To find the pressure that gives WSnO5 (Pmn2_1) a mean nearest-neighbour distance of 1.8805 Å (within 0.0009 Å), we ran a series of PBEsol calculations in VASP. Only the settings 0, 3, 6 and 9 GPa can be used here, so any value in between has to be judged from these runs.

Run 1 is at 6 GPa and yields 1.8738 Å. The current value is too low, and pressure usually brings the atoms closer together. This points to 0 GPa as the next setting. The run gives 1.8865 Å. Fitting a straight line to the last two runs gives about 2.8 GPa. The nearest available setting, 3 GPa, yields 1.8802 Å. That result is close enough to the target, and the search ends.